Among 10 crystals of space group P3m1 that contain oxygen, the aim is to find one with a longitudinal speed of sound of 5.107 km/s, within 0.040 km/s, calculating one candidate at a time with MACE-MPA-0+D3(BJ) in MACE.

Values of the volume per atom, known from earlier calculations, are collected below for all candidates.

| candidate | volume per atom (Å³) |
|---|---|
| La5YO9 | 15.69 |
| LuYO3 | 13.01 |
| Mg3ZnSiGeO8 | 10.88 |
| MgZn4Cd3O8 | 13.66 |
| Mg2ZnCdO4 | 12.99 |
| Ba2SrTi3O9 | 12.75 |
| Mg3Zn2CdO6 | 12.65 |
| MgZnCdO3 | 13.43 |
| Mg3Zn4CdO8 | 12.49 |
| YGaO3 | 12.56 |

Earlier results for crystals of space group P3m1 that contain oxygen show that those with a larger volume per atom mostly have a lower longitudinal speed of sound. This guides the choice among the candidates.

First, La5YO9 is calculated, giving a longitudinal speed of sound of 4.962 km/s. Too low a result points to a smaller volume per atom, and MgZn4Cd3O8, at 13.66 Å³, is calculated next, yielding 5.080 km/s. With this result inside the tolerance, the search among crystals ends after two runs.